This part concerns Ge2Pb5C3 (R3m). Using PBE calculations in SIESTA, I search for the pressure at which its volume per atom is 23.6 Å³, give or take 0.1 Å³. I have set up calculations at 0, 1, 2 and 3 GPa only. Settings between these values are not possible.

At 1 GPa I get 24.1 Å³.

The value so far was too high. Since pressure lowers the volume per atom, I moved to 2 GPa, on the side this points to, and obtained 23.6 Å³. Since this is within the tolerance, no further runs were needed.